# Finding the share of Al replaced by Ga that gives MgAl2O4 (R3m) a set static permittivity

Using the unnamed code with r2SCAN, we change the share of Al replaced by Ga for MgAl2O4 (R3m) until its static permittivity lies within 0.09 of 9.54. Calculations are limited to the settings 0, 25, 50, 75 and 100 %.

The run at 25 % comes first and returns 8.77.

Too low. With a single point the direction is unknown, so we try 75 %, which gives 9.55. The result is close enough to 9.54, and the search ends here.